We search 12 crystals that contain tantalum for one with an onset of strong absorption of 2.5 eV, within 0.1 eV. Each candidate is calculated separately with PBEsol in VASP 6.6.1.

Earlier calculations give the band gap of each candidate. They are listed below.

| candidate | band gap (eV) |
|---|---|
| Ta2PbBi2O9 (I4/mmm) | 1.9 |
| CaTa2Bi2O9 (I4/mmm) | 2.1 |
| LaTaSn2O6 (Fm-3m) | 1.2 |
| TaNbAl2O8 (P2) | 3.3 |
| Li3TaO4 (I-43m) | 4.4 |
| Ta2MoO8 (Cmm2) | 1.3 |
| TaTlF8 (Amm2) | 1.6 |
| Sr2TaAlO6 (Fm-3m) | 3.6 |
| Li2TaBiO6 (R3) | 1.6 |
| Ta2ZnO6 (P4_2/mnm) | 2.8 |
| TaAlSn2O6 (Fm-3m) | 1.8 |
| Ba2TaBiO6 (C2/m) | 2.4 |

Earlier results for crystals that contain tantalum show that a larger band gap mostly goes with a higher onset of strong absorption. This guides the choice.

The search begins with TaTlF8. The result is 3.9 eV.

Since the result is too high, the next candidate has a smaller band gap: LaTaSn2O6, at 1.2 eV, giving 2.5 eV.

That matches 2.5 eV. The search ends after two runs.